The target is a basal-plane product of resistivity and mean free path of 8.248 ×10⁻¹⁶ Ω m² for MgB2 (P6/mmm), with a tolerance of 0.010 ×10⁻¹⁶ Ω m². The setting varied is pressure. Each run is a PBE calculation in GPAW. No setting other than 0, 3, 6 and 9 GPa is open for a run.

Starting at 0 GPa gives a value of 8.449 ×10⁻¹⁶ Ω m². The search began at the end of the range. That first value was too high. So the remaining settings all lie on one side. Next comes 6 GPa, which gives 8.304 ×10⁻¹⁶ Ω m². A straight line through the last two runs reaches the target at about 8.3 GPa. The nearest available setting is 9 GPa. It gives 8.250 ×10⁻¹⁶ Ω m². That is within the allowed distance from 8.248 ×10⁻¹⁶ Ω m². The search is complete.